### Using strain along [0001] under uniaxial stress to adjust the minimum direct gap of AlBiO3 (R3c)

The question is this. At which strain along [0001] under uniaxial stress does the minimum direct gap of AlBiO3 (R3c) reach 2.979 eV, within 0.004 eV? We answer it with calculations using PBEsol in GPAW. Only a fixed set of settings can be run: -2.4, -1.2, 0, +1.2 and +2.4 %.

Our first run is at -1.2 %. It yields 2.917 eV. We are below the target so far. To learn which way to go, we calculate at +1.2 % as well, which gives 2.963 eV. Drawing a straight line through the last two results, we expect the target near +2.0 %. We run at +2.4 %, the closest setting available, and obtain 2.981 eV. That value is near enough to the target, so we stop after three runs.